Search among crystals that contain chlorine for a given band gap

Sought: which of 14 crystals that contain chlorine has a band gap of 2.129 eV, within 0.100 eV. The band gap is calculated with r2SCAN+rVV10 in VASP 6.6.1, one candidate at a time. The geometries used here come from an earlier relaxation with PBE+D3(BJ).

Known in advance for all candidates is the mean atomic mass, given in the following table.

```
candidate          mean atomic mass (u)
SbI3Cl8 (P-1)                      65.5
NbWP2Cl2 (P-6m2)                   68.3
WMoN2Cl2 (P-6m2)                   63.1
NaAuICl (Pmm2)                     95.6
Na2CuBr2Cl (P3m1)                  50.8
ZnCdAsCl (P3m1)                    72.0
MgCdCl4 (C2/m)                     46.4
BiSCl (Pnma)                       92.2
NbSbCl8 (P2)                       49.8
VBiAs2Cl2 (P-6m2)                  80.1
AuBiSbCl (P3m1)                   140.8
NiICl (R3m)                        73.7
TaAlCl8 (P2)                       49.2
NbBiCl8 (P2)                       58.5
```

Among crystals that contain chlorine, a higher mean atomic mass has mostly gone with a smaller band gap in earlier results. The choice is guided by this.

1. A first calculation, for VBiAs2Cl2, gives 0.000 eV.
2. Below target, so the next candidate has a lower mean atomic mass: MgCdCl4 at 46.4 u, giving 4.549 eV.
3. Linear estimate: a mean atomic mass of about 64.3 u. Nearest remaining candidate: WMoN2Cl2, at 63.1 u. Result: 0.000 eV.
4. From a straight line through the two latest results, a mean atomic mass of about 55.3 u is expected to meet the target. NbBiCl8, with 58.5 u, is nearest among the remaining ones. Result: 1.960 eV.
5. Since the last value falls short of the target, a candidate with a lower mean atomic mass is chosen. Na2CuBr2Cl (50.8 u) gives 2.051 eV.

This crystal is the one sought, and the search ends.